The question here is which biaxial strain in the (001) plane brings the volume per atom of K2Se (antifluorite) to 38.5 Å³, within 0.1 Å³. I ran PET-OMAD-S in UPET 0.3.1 to find it. The available runs cover 0, +1.2, +2.4 and +3.6 % and nothing in between.

I start at 0 % and get 36.8 Å³. At this point the value was too low, and it is known that stretching a crystal usually gives it more volume. Following that, I tried +1.2 %, which gave 37.3 Å³. By a linear estimate from the last two runs, the target lies near +4.1 %. I run the closest available setting, +3.6 %, and get 38.5 Å³. That is close enough, so no further runs were needed.